Finding the biaxial strain in the (110) plane that gives ZnS (zinc blende) the minimum optical phonon frequency we want

So, for ZnS (zinc blende): which biaxial strain in the (110) plane brings its minimum optical phonon frequency to 284.52 cm⁻¹, to within 1.00 cm⁻¹? We'll work it out with PBEsol, using VASP 6.6.1. The runs are limited to -1.5, -0.75, +0.75 and +1.5 %, with nothing in between.

The first run, at -1.5 %, gives 287.17 cm⁻¹. Here the first run already used the outermost setting and landed too high. With only one side left to try, we take -0.75 %, and the result is 283.90 cm⁻¹. That's within the tolerance of the target, so we can stop here.